Calculations with LDA in GPAW 26.7.0 were used to find the biaxial strain in its plane giving PtSeS (single layer) a mean nearest-neighbour distance of 2.4179 Å, within 0.0010 Å. Runs were possible only at the following settings: 0, +1, +2 and +3 %.

The first run, at 0 %, gave 2.3976 Å. Because stretching a crystal usually moves its atoms apart and the value so far was too low, the setting +1 % was tried next. It gave 2.4041 Å.

A straight line through the last two runs reached the target at about +3.1 %. The nearest setting available, +3 %, gave 2.4183 Å. This was close enough to 2.4179 Å, and the search was closed after three runs.